The task is to find a crystal with a formation energy of -0.330 eV/atom, within 0.050 eV/atom. There are 10 crystals that contain molybdenum to choose from. We calculate them one by one with PBEsol in GPAW.

The table shows the mean nearest-neighbour distance for each candidate. These values come from earlier calculations.

```
candidate	structure	mean nearest-neighbour distance (Å)
NiPtMo6	P4/mmm	2.7076
SrMoO3	cubic perovskite	2.1385
TiAlWMo	P4mm	2.7019
TaMoSi2	R-3m	2.5013
Ti3MoSi4	Pmmm	2.5642
VMoB4	P-6m2	1.8969
TiMoN2	P-3m1	2.1289
Nb3Al2Mo3	R32	2.5839
ZrTaNbMo3C6	Pm	2.1716
Mn5Ir2Mo	Amm2	2.4712
```

For crystals that contain molybdenum, earlier results link mean nearest-neighbour distance and formation energy. Where the mean nearest-neighbour distance is larger, the formation energy is mostly higher too. This helps us pick candidates. We begin with TiMoN2 and obtain -1.164 eV/atom. The value is below the target. Next comes Mn5Ir2Mo, whose mean nearest-neighbour distance is larger at 2.4712 Å. The result is -0.128 eV/atom. The result is too high. A crystal with a smaller mean nearest-neighbour distance should help. We choose ZrTaNbMo3C6, at 2.1716 Å, and get -0.341 eV/atom. It is within the tolerance, so the search ends with this crystal.